Calculations with SIESTA 5.4.2 at the PBE level were carried out candidate by candidate to find which of 10 crystals that contain aluminium has an effective electron mass of 0.12 mₑ within 0.03 mₑ. All calculations were carried out on structures that had been relaxed beforehand using LDA.

The following table collects the band gaps of the candidates, which are known from earlier calculations.

| candidate | structure | band gap (eV) |
|---|---|---|
| MgZnAl4O8 | F-43m | 4.9 |
| ScAlInN3 | P3m1 | 1.7 |
| AlIn4As2P3 | R3m | 0.8 |
| AlGa4As3P2 | R3m | 1.2 |
| Sc2AlGaO6 | P-6m2 | 3.4 |
| NbAlSiGeO8 | I-4m2 | 3.4 |
| ScAl2GaN4 | P3m1 | 2.9 |
| ScZnAlO4 | R3m | 3.6 |
| ScAl2InN4 | P3m1 | 1.8 |
| GaAlSb2 | Cm | 0.6 |

Earlier results for crystals that contain aluminium show that those with a larger band gap mostly have a larger effective electron mass. This guides the choice among the candidates.

1. The search starts with ScAl2InN4, which yields an effective electron mass of 0.30 mₑ.
2. As the result is too high, ScAlInN3 was taken next because of its smaller band gap, 1.7 eV, and it gives 0.53 mₑ.
3. The result for ScAlInN3 runs counter to the rule of thumb and lies further from the target, so the band gap does not settle the matter by itself. With the result above the target, we turned to GaAlSb2, whose band gap of 0.6 eV is smaller, and found 0.09 mₑ.

This crystal is therefore the one that was looked for, and the search ends after three runs.